Among 10 crystals of three elements, we want one with a mean nearest-neighbour distance of 2.557 Å, accepting a deviation of up to 0.040 Å. The candidates are run one by one with r2SCAN in VASP 6.6.1.

For each candidate we already know the mean atomic mass, as shown below.

```json
[
  {"candidate": "HfSi3O8", "structure": "P3m1", "mean atomic mass (u)": 32.56},
  {"candidate": "Zn5Te3Se2", "structure": "R3m", "mean atomic mass (u)": 86.76},
  {"candidate": "Al2CuAg", "structure": "P3m1", "mean atomic mass (u)": 56.34},
  {"candidate": "Sn2TeSe", "structure": "Cm", "mean atomic mass (u)": 111.00},
  {"candidate": "Mn3TeO6", "structure": "R-3", "mean atomic mass (u)": 38.84},
  {"candidate": "MnHO2", "structure": "Pnma", "mean atomic mass (u)": 21.99},
  {"candidate": "NbMoO4", "structure": "C2/m", "mean atomic mass (u)": 42.14},
  {"candidate": "BaFe2P2", "structure": "I4/mmm", "mean atomic mass (u)": 62.19},
  {"candidate": "Ru2Si3Ge", "structure": "Pn-3m", "mean atomic mass (u)": 59.84},
  {"candidate": "BaSnO3", "structure": "R-3", "mean atomic mass (u)": 60.81}
]
```

Among crystals of three elements, a higher mean atomic mass has mostly gone together with a larger mean nearest-neighbour distance in earlier results. That trend helps decide which candidate to try next.

Our first calculation was for NbMoO4. Its mean nearest-neighbour distance is 1.974 Å. This falls short of the target. A candidate with a higher mean atomic mass is needed, and Zn5Te3Se2, with a mean atomic mass of 86.76 u, gives 2.531 Å. This crystal is the one we were looking for, so the search stops here.